A search among crystals that contain boron for a crystal with a given maximum zone-centre phonon frequency without LO shift

Aim of this experiment: find, among 16 crystals that contain boron, one with a maximum zone-centre phonon frequency without LO shift of 605.62 cm⁻¹ (tolerance 20.00 cm⁻¹). Method: LDA in CP2K, one candidate after the other.

Previous calculations provide the bulk modulus of all candidates, and we summarise them in the table that follows.

\begin{tabular}{lrr}
\hline
candidate & structure & bulk modulus (GPa) \\
\hline
GaBP2 & P-4m2 & 122.1 \\
AlB2AsP2 & I-4m2 & 126.2 \\
B2PN & R3m & 228.5 \\
BAs & P6\_3/mmc & 63.1 \\
B2AsN & P-4m2 & 213.7 \\
BN & wurtzite & 393.9 \\
GaB2P3 & Imm2 & 137.1 \\
AlBSbAs & R3m & 85.4 \\
GaBSbP & P3m1 & 95.9 \\
B3PN2 & I-4m2 & 280.4 \\
B2Te5 & I4/m & 31.4 \\
InBAsP & R3m & 86.7 \\
GaBN2 & R3m & 255.2 \\
InBP2 & P-4m2 & 104.6 \\
Al2BAs2P & I-4m2 & 94.2 \\
AlBSbAs & Pmm2 & 83.6 \\
\hline
\end{tabular}

Earlier results for crystals that contain boron show that those with a higher bulk modulus mostly have a higher maximum zone-centre phonon frequency without LO shift. This guides the choice of the next candidate. The first calculation, for InBP2, gives 649.63 cm⁻¹. We are above the target and go to a lower bulk modulus: the calculation for AlBSbAs (Pmm2), with a bulk modulus of 83.6 GPa, yields 567.86 cm⁻¹. Too low. The next candidate should have a higher bulk modulus, so we take Al2BAs2P, whose bulk modulus is 94.2 GPa. Result: 603.19 cm⁻¹. The search is complete: this is the crystal we were after, found after three runs.